For Ga2Ru (Fddd), what biaxial strain in the (100) plane gives a strain normal to the plane of 0.7 % within 0.1 %? Calculations with HSE06, done in the unnamed plane-wave code, will tell us. The available settings are -2, -1, +1 and +2 %. Any answer therefore has to be one of these values.

Our first calculation is at +2 %. The result is −1.3 %. The result so far is too low. Since a crystal that is stretched in a plane usually gets thinner across it, the next setting should lie on the side that corrects this, so we ran +1 %, which gave −0.6 %. A straight line through the last two runs reaches the target at about −0.9 %. The nearest available setting is −1 %, which gives 0.7 %. The value is within the tolerance, which completes the search after three runs.